Thickness of a hydrogen-capped film with (110) faces and the electron affinity of SnC (zinc blende)

Calculations with PBE in GPAW with local orbitals are used to find the thickness of a hydrogen-capped film with (110) faces at which SnC (zinc blende) attains an electron affinity of 2.31 eV, to within 0.04 eV. Runs can be carried out at 3.6, 5.4, 7.2 and 9 Å, and at no other setting.

At 3.6 Å, the initial run gives 1.82 eV. The value from the first run, made at the end of the available range, is too low. The search accordingly moves to the settings that remain on one side, beginning with 5.4 Å, which gives 2.22 eV. The value moved toward the target without reaching it, and the search continues further at 7.2 Å, which gives 2.31 eV. With the result inside the tolerance, the search is complete after three runs.